The aim is to find the strain along [001] under uniaxial stress at which the density of NiSi (Pmmn) reaches 6.470 g/cm³, within 0.009 g/cm³. This is determined by a series of MS2 calculations in VASP. Within this study, a crystal can be evaluated at -4.5, -3, -1.5 and 0 % only.

The first run, at 0 %, gives 6.403 g/cm³. The result up to this point is too low. Given that stretching a crystal usually lowers its density, the setting -1.5 % is examined next. It gives 6.446 g/cm³. A straight line through the last two results reaches the target at about -2.3 %. The nearest available setting, -3 %, gives 6.490 g/cm³. Although 6.470 g/cm³ lies between the results for -3 % and -1.5 %, which are adjacent among the available settings, neither result falls within the tolerance. Of the two, -3 % comes closest, with 6.490 g/cm³. Interpolating linearly gives an estimate of about -2.3 %.